## Looking for the biaxial strain in the (0001) plane that gives Os (hcp) the wanted strain normal to the plane

Goal for Os (hcp): find the biaxial strain in the (0001) plane at which its strain normal to the plane reaches −0.62 %, within 0.09 %. We calculate this with PBEsol in the unnamed code. The available settings are limited to -1.6, -0.8, +0.8 and +1.6 %, and the answer must be sought among these.

Run 1 at −1.6 % gives 0.73 %.

With the value too high and knowing that a crystal that is stretched in a plane usually gets thinner across it, we step over to −0.8 %. That run gives 0.36 %.

Going by a linear estimate, about +1.32 %. The nearest setting is +1.6 %, giving −0.86 %.

From a straight line through the two latest results, the target should be near +1.13 %. At +0.8 %, the closest option, the result is −0.40 %.

This search ends without a match. The target, −0.62 %, lies between the results of the neighbouring settings +0.8 % and +1.6 %, and neither is close enough. +0.8 % comes nearest, giving −0.40 %. A linear estimate puts −0.62 % at roughly +1.18 %.

For the record, every run described so far is listed below in the order it was done.

| strain (%) | normal strain (%) |
|---|---|
| −1.6 | 0.73 |
| −0.8 | 0.36 |
| 1.6 | −0.86 |
| 0.8 | −0.40 |